# A search of crystals that contain nitrogen for a prescribed effective electron mass

This section searches 13 crystals that contain nitrogen for an effective electron mass of 0.321 mₑ within 0.040 mₑ, calculating one candidate at a time with LDA in CP2K. All calculations use structures relaxed beforehand with PBE+D3(BJ).

Earlier calculations provide the band gap for all candidates. These values are collected below.

```
candidate         band gap (eV)
AsPN2Cl4 (Cm)              2.65
InB7N8 (Amm2)              0.31
Al3GaB4N8 (Pmm2)           2.36
ScB7N8 (Amm2)              1.38
AlBN2 (R3)                 1.98
AlB7N8 (Pmm2)              2.06
Al3InB4N8 (Pmm2)           0.54
SbPN2Cl4 (Cm)              2.25
B4PN3 (Pmm2)               0.49
B4PN3 (Imm2)               0.49
AlB7N8 (Amm2)              2.16
ZrBrN (R-3m)               1.33
ScBN2 (R3)                 0.54
```

Among crystals that contain nitrogen, a larger band gap has mostly gone with a larger effective electron mass in earlier results, and the choice is made accordingly. ScBN2 is calculated first and gives 0.398 mₑ. The value lies above the target. Choosing a smaller band gap, the next candidate is B4PN3 (Pmm2) at 0.49 eV, giving 0.295 mₑ. This is the crystal that was looked for, and the search stops here.